## Effective hole mass among crystals that contain scandium

Among 12 crystals that contain scandium, one with an effective hole mass of 0.61 mₑ, within 0.05 mₑ, was sought. Candidates were calculated one after another with WC, using SIESTA. All crystals were taken in structures that had already been relaxed with PBE.

Below, each candidate is listed with its band gap, taken from earlier calculations.

| candidate | structure | band gap (eV) |
|---|---|---|
| LaScAl2O6 | R32 | 3.728 |
| LuScGa2O6 | P-3m1 | 2.307 |
| Cs2ScCuI6 | Fm-3m | 1.613 |
| Sc4GaInN6 | Pmmn | 0.930 |
| Sc5AlN6 | P31m | 0.668 |
| Sc2AlGaIn2N6 | Pmm2 | 1.397 |
| Sc2GaN3 | Immm | 0.789 |
| Sc4InN5 | C2/m | 0.681 |
| ScGaInN3 | Imm2 | 0.985 |
| ScAl2GaO6 | R3 | 4.327 |
| YSc2In2N5 | R3m | 1.186 |
| ScAl2InO6 | R3 | 3.263 |

In earlier results for crystals that contain scandium, those with a larger band gap tended to have a larger effective hole mass. Candidates were chosen with this in mind.

Sc2AlGaIn2N6 was calculated first. Its effective hole mass was 0.48 mₑ. The result was too low, so a crystal with a larger band gap was taken next: Cs2ScCuI6, whose band gap is 1.613 eV. It gave 0.64 mₑ. The result for Cs2ScCuI6, 0.64 mₑ, met the target, so no further candidates were calculated.